The question considered here is the pressure at which CdPb4Te5 (C2/m) attains a lattice parameter c of 10.83 Å, with a tolerance of 0.02 Å. Calculations with r2SCAN, carried out in VASP, are used to answer it. Calculations are available only at 0, 1.5, 3, 4.5 and 6 GPa.

A first calculation at 0 GPa yields 11.16 Å. So far the result is too high. It is known that pressure usually shortens the lattice parameters. The search therefore moves to 3 GPa, and the result there is 10.93 Å.

The last two results, joined by a straight line, point to about 4.3 GPa. The nearest available setting is used, at 4.5 GPa, and gives 10.84 Å. The result meets the target of 10.83 Å within the tolerance, so the search stops after three runs.